We want the pressure at which Zn2AsI (P-6m2) has a mean nearest-neighbour distance of 2.6962 Å, give or take 0.0009 Å. The runs below use PET-MAD-S 1.6 in UPET. Only the following settings are available for the runs: 0, 0.5, 1 and 2 GPa.

I started at 0 GPa, which gives 2.7060 Å.

At this point the result is too high. The physics helps here: pressure usually brings the atoms closer together. So 1 GPa is the sensible next step, and it returns 2.6965 Å.

The result is within the tolerance around the target, which ends the search after two runs.